For YScV2O8 (I-4), we want the biaxial strain in the (001) plane at which its mean nearest-neighbour distance equals 1.794 Å within 0.001 Å. Runs with LDA in CP2K settle this. The settings available for the runs were -1.5, -0.75, 0, +0.75 and +1.5 %, and no others.

At +0.75 %, the first calculation gives 1.810 Å. The value so far is too high. Since stretching a crystal usually moves its atoms apart, the next setting should lie on the side that corrects this, so we try -0.75 %, which gives 1.799 Å. The straight line through the last two points meets the target at roughly -1.43 %. At -1.5 %, the closest available setting, the result is 1.794 Å. With this result inside the tolerance, we can stop the search.